Which of the crystals of space group Cm has the wanted density

This exercise looks for a density of 10.33 g/cm³, within 0.10 g/cm³, among 11 crystals of space group Cm. Candidates are run one after the other with r2SCAN in the unnamed plane-wave code.

Each candidate's mean atomic mass is already available. The table lists it.

| candidate | mean atomic mass (u) |
|---|---|
| AlGa2InAsN3 | 49.77 |
| Si3Ge2C7 | 26.13 |
| AlIn3O6 | 46.74 |
| Al5Ga6InSb9As3 | 82.86 |
| AlGa3B2P6 | 36.97 |
| CdCu2SiSeO3 | 49.32 |
| Al4SbN3 | 33.96 |
| AlB2SbAsP | 46.04 |
| HfNbC | 94.47 |
| Ga7Sb4As3 | 85.70 |
| Zn5Se2S3 | 58.10 |

Earlier results for crystals of space group Cm suggest a rule. Those with a higher mean atomic mass mostly show a higher density, and this steers the choice. Starting with AlGa3B2P6, we get 3.57 g/cm³. The result falls short of the target. We pick a crystal with a higher mean atomic mass, HfNbC at 94.47 u, and obtain 10.39 g/cm³. This is the crystal the search was looking for.